# Picking out one of the crystals that contain magnesium by its Young's modulus

We are looking for a crystal among 10 crystals that contain magnesium whose Young's modulus is 185.56 GPa to within 7.00 GPa. The Young's modulus is calculated for one candidate after another, using MACE-MPA-0 in MACE 0.3.16.

We begin with what earlier calculations tell us: the formation energy of every candidate, shown in the table below.

| candidate | formation energy (eV/atom) |
|---|---|
| MgSb2O6 (Cmmm) | -1.8698 |
| MgGeO3 (R32) | -2.2246 |
| MgZn4CdO6 (Cmmm) | -1.5675 |
| Mg3Cd3SeS5 (P31m) | -1.0157 |
| MgBeO2 (Cm) | -2.6761 |
| MgHgO2 (P3m1) | -1.4935 |
| MgZrB2O6 (R-3) | -2.9465 |
| MgAl4HgO8 (F-43m) | -2.6738 |
| SrMgTi2O6 (Fm-3m) | -2.9709 |
| Mg2Zn2SiGeS8 (C2/m) | -0.6541 |

To choose among the candidates, we relied on a trend seen in earlier results for crystals that contain magnesium: a higher formation energy mostly goes with a lower Young's modulus.

First we calculate Mg3Cd3SeS5, which gives 39.62 GPa. That lies below the target, so we move to MgAl4HgO8, which has a lower formation energy of -2.6738 eV/atom. The calculation gives 186.51 GPa. This crystal is therefore the one we set out to find, with 185.56 GPa as the target, and no further candidates needed checking.